This memo reports a search for the pressure at which Ta2NbVN4 (P3m1) has a lattice parameter a of 3.104 Å, to within 0.002 Å. All runs use PET-OMAD-S in UPET 0.3.1. Only the following settings can be checked: 0, 1.5, 3, 4.5 and 6 GPa.

At 0 GPa, the starting point, the result is 3.112 Å.
So far the value is too high, and pressure usually shortens the lattice parameters. On that basis 1.5 GPa is next. Outcome: 3.103 Å.
The result meets the target (3.104 Å) within tolerance. Search complete.